Among 10 crystals of space group Cmc2_1 that contain sulfur, we look for one with a lattice parameter c within 0.060 Å of 6.061 Å. Calculations with SevenNet-l3i5 in SevenNet 0.13.0 are run for one candidate at a time. The mean atomic mass of every candidate is already known and is listed below.

| candidate | mean atomic mass (u) |
|---|---|
| Cu2SiS3 | 42 |
| La2SeSO2 | 70 |
| Li4SnS3O | 29 |
| Li4GeS3O | 24 |
| MgZnCdS3 | 50 |
| Li4ZrS3O | 26 |
| Zn2CdS3 | 57 |
| MgZnCdS2O | 47 |
| Li4TiS3O | 21 |
| Ag2GeS3 | 64 |

The choice is guided by earlier results for crystals of space group Cmc2_1 that contain sulfur, in which a higher mean atomic mass mostly comes with a smaller lattice parameter c. First, MgZnCdS2O is calculated. The result is 5.900 Å. The result is below the target. We therefore turn to a crystal with a lower mean atomic mass, namely Cu2SiS3 (42 u), and obtain 6.089 Å. Its value matches the target of 6.061 Å within the tolerance, and the search stops after two runs.